## Share of Br replaced by I and the lattice parameter a of YCBr (single layer)

This section determines the share of Br replaced by I at which YCBr (single layer) has a lattice parameter a of 3.80 Å, within 0.01 Å, using PBE in VASP. For this search, the permitted settings are 0, 25, 50, 75 and 100 % and no others.

The search begins at 75 %, which gives 3.88 Å. The result exceeds the target. To find which way to move, a second run is made at 100 %, with 3.91 Å. A straight line through the last two runs reaches the target at about 8 %. The nearest available setting is 0 %, which gives 3.80 Å. The target of 3.80 Å is met within the tolerance, and no further runs are needed.